The question is at which strain along [100] under uniaxial stress the volume per atom of CrPdSeO (Cm) comes to 13.535 Å³, within 0.020 Å³. The runs use LDA in VASP 6.6.1. The available settings are -1.5, 0, +1.5 and +3 %. No other setting can be run.

Run 1 is at 0 %. It gives 13.492 Å³. The value is too low. We know that stretching a crystal usually gives it more volume. So we move to +1.5 %. The result is 13.605 Å³. The search ends without a match. The target 13.535 Å³ lies between the results for 0 % and +1.5 %. These are neighbouring settings. Both results miss the tolerance. Setting 0 % comes closest, at 13.492 Å³. Linear interpolation gives about +0.6 %.